Adjusting the share of S replaced by Se to set the density of SnPb3S4 (Cmmm)

The question here is which share of S replaced by Se brings the density of SnPb3S4 (Cmmm) to 7.357 g/cm³ within 0.030 g/cm³, and we address it with PBE in GPAW 26.7.0. Because the runs could be performed only at 0, 12.5, 50, 87.5 and 100 %, the search for the wanted value is restricted to these settings.

A first calculation at 100 % gives 7.472 g/cm³. With the first run at a limit of the range and its value too high, the search could move in one direction only. It turned next to 50 %, and the result was 7.142 g/cm³. Drawing a straight line through the last two results places the target near 83 %. The run at 87.5 %, the nearest possible setting, gives 7.338 g/cm³. This lies within the tolerance, so the search ends here.